The task is to find, among 13 crystals of space group R-3m, a crystal whose longitudinal speed of sound is 4.452 km/s, allowing a deviation of 0.200 km/s. We calculate the candidates one after another with PET-OMat-S in UPET 0.3.1. The following table lists the known mean atomic mass of each crystal.

| candidate | mean atomic mass (u) |
|---|---|
| VCoSi4 | 37.0 |
| Rh4SnAs | 100.9 |
| Hf3Mo2N5 | 79.7 |
| ScAlN2 | 25.0 |
| TaW6Mo | 172.5 |
| GdInN2 | 75.0 |
| Mn6GaInC2 | 53.8 |
| Y2BiSb | 127.1 |
| Sc6InN7 | 34.5 |
| Sn2PN | 70.6 |
| Ta7Cu6 | 126.8 |
| Fe6CoPt | 73.6 |
| Al4Te3 | 70.1 |

To choose among the candidates, we can draw on earlier results for crystals of space group R-3m. In these, crystals with a higher mean atomic mass mostly have a lower longitudinal speed of sound.

The first candidate is Mn6GaInC2, with a calculated longitudinal speed of sound of 5.327 km/s. The result exceeds the target. Following the rule of thumb, we move to a higher mean atomic mass and calculate Fe6CoPt, whose mean atomic mass is 73.6 u. The result is 5.243 km/s. This is too high, so we next choose a crystal with a higher mean atomic mass: Rh4SnAs, whose mean atomic mass is 100.9 u. It gives 4.737 km/s. If we draw a straight line through the last two results, we expect the target near a mean atomic mass of 116.3 u. The closest remaining crystal is Ta7Cu6 (126.8 u), which yields 4.438 km/s. This crystal meets the target within the tolerance, which concludes the search.